Question: at which biaxial strain in the (001) plane does the volume per atom of Be2Si (antifluorite) reach 12.333 Å³, within 0.010 Å³? Calculations with PBEsol in GPAW answer it. Runs are possible only at -1, -0.5, 0, +0.5 and +1 %.

At 0 %, the first result is 12.242 Å³.

With the value too low, the search turns to +0.5 %, because stretching a crystal usually gives it more volume. The run gives 12.285 Å³.

A straight line through the last two results puts the target at roughly +1.06 %. At +1 %, the nearest setting available, the value is 12.330 Å³.

This lies within the tolerance, so the search ends after three runs.

Here are the runs, listed in the order in which they were carried out.

```
strain (%)  volume per atom (Å³)
0                         12.242
0.5                       12.285
1                         12.330
```